Looking through crystals that contain silicon for the mean nearest-neighbour distance we are after

Among 12 crystals that contain silicon, which one has a mean nearest-neighbour distance close to 1.975 Å? We accept anything within 0.030 Å. Each run is an r2SCAN calculation in the unnamed plane-wave code.

For each candidate, the mean atomic mass is already known. Here it is:

```
candidate,mean atomic mass (u)
TaNbSi2C4 (P3m1),47.3
LaZnNi2Si (I4mm),70.0
HfTiSi2O8 (Immm),34.2
Hf3Si4GeO16 (P1),40.7
HfNiSi2Ge2 (C2),73.1
Ti4NiPt3Si8 (Pm),66.3
MnCo2Si (Heusler),50.2
Co3Pt2Si10 (R-3m),56.5
AlAgSiTeSe3 (P1),75.4
HfNb2Si6 (C222),59.2
CoPd2RuSi8 (R-3m),49.8
SiGeSn2 (P2_1/m),84.5
```

For crystals that contain silicon, a higher mean atomic mass mostly goes with a larger mean nearest-neighbour distance. That is what earlier results show. So it guides which candidate we pick. First up is Hf3Si4GeO16, which gives 1.692 Å. That is too low. So we want a crystal whose mean atomic mass is higher. We take Co3Pt2Si10, with a mean atomic mass of 56.5 u. It gives 2.313 Å. The last two results define a straight line. That line reaches the target near a mean atomic mass of 47.9 u. So we take TaNbSi2C4, at 47.3 u, and get 1.959 Å. That is close enough to the target. This crystal is the one, and it took three runs to find.